### Adjusting the biaxial strain in the (010) plane to reach a set strain normal to the plane in AlNi (C2/m)

The aim was to find the biaxial strain in the (010) plane for which AlNi (C2/m) has a strain normal to the plane of -0.729 %, to a tolerance of 0.200 %. Calculations were carried out with r2SCAN in VASP 6.6.1. Runs are available at -2, -1, +1 and +2 % and at no other settings.

The search started at -2 %, where the value obtained was 2.053 %. The next setting, +1 %, was selected on physical grounds: the value so far was too high, and a crystal that is stretched in a plane usually gets thinner across it. This run gave -0.831 %. This meets the target: at +1 %, the value is -0.831 %, reached after two runs. An interpolation between the runs indicates that -0.729 % itself would be obtained at roughly +0.89 %.